We had 13 crystals of two elements and wanted one with a band gap of 5.0 eV, give or take 0.3 eV. Each candidate took its own GLLB-SC calculation in GPAW, one after the other. Before any of this, the crystal structures had been relaxed with r2SCAN+D3(BJ).

The table below gave the mean atomic mass of each candidate, known before the search started.

| candidate | mean atomic mass (u) |
|---|---|
| C5F4 (P2_1/c) | 15.12 |
| ZrF4 (Ccce) | 33.44 |
| SI (Aea2) | 79.48 |
| P4S5 (P2_1/m) | 31.58 |
| PBr3 (P6_3) | 67.67 |
| SnCl4 (P-43m) | 52.10 |
| BeCl2 (Ibam) | 26.64 |
| Bi2S3 (C2/m) | 102.83 |
| WSe2 (P6_3/mmc) | 113.93 |
| HfS2 (P6_3mc) | 80.87 |
| PF5 (P6_3/mmc) | 20.99 |
| CuI (P4/nmm) | 95.22 |
| HgF (I4/mmm) | 109.79 |

We relied on a trend from earlier results for crystals of two elements: a higher mean atomic mass mostly came with a smaller band gap.

1. The search began with SI, at 2.2 eV.
2. The value was too low. Next came SnCl4, a crystal with a lower mean atomic mass (52.10 u), and it gave 5.4 eV.
3. To bring the value down, the next pick had a higher mean atomic mass. It was PBr3, whose mean atomic mass was 67.67 u, and the result was 4.8 eV.

That matched 5.0 eV, which made this the crystal we had been after.